This exercise looks for an electron affinity of 4.9 eV, within 0.1 eV, among 8 films that contain oxygen. Candidates are run one after the other with r2SCAN+D3(BJ) in VASP. Before the calculations, each structure was relaxed using PBE.

Earlier calculations give the band gap for every candidate. These values are collected in the following table.

| candidate | crystal structure | film | band gap (eV) |
|---|---|---|---|
| MgO(11-20) | P6_3/mmc | 8.8 Å | 3.6 |
| TeO2(001) | P2_12_12_1 | 17.6 Å | 3.3 |
| Lu2O3(0001) | P-3m1 | 17.3 Å | 4.6 |
| SiO2(100) | rutile | 6.4 Å | 5.3 |
| CdSO4(100) | Pmn2_1 | 13.2 Å | 3.4 |
| Ge5Se4O6(0001) | – | 10 Å, Se at the surface | 0.2 |
| SnSiO4(100) | I-4 | 5.3 Å | 3.0 |
| Al2O3(0001) | R-3c | 17.5 Å | 5.6 |

Among films that contain oxygen, a larger band gap has mostly gone with a smaller electron affinity in earlier results. The search uses this to choose candidates.

1. For Lu2O3(0001), the first candidate, the calculation gives 2.4 eV.
2. The result falls short of the target. We pick a crystal with a smaller band gap, SnSiO4(100) at 3.0 eV, and obtain 5.1 eV.
3. Drawing a straight line through the last two results gives a band gap of about 3.1 eV for the target. Next, then, is TeO2(001) (3.3 eV), with 3.9 eV.

The earlier results narrow the wanted band gap to the range from 3.0 eV to 3.3 eV. None of the candidates not yet computed lies inside it, so the search stops here. The result closest to 4.9 eV was that of SnSiO4(100), 5.1 eV.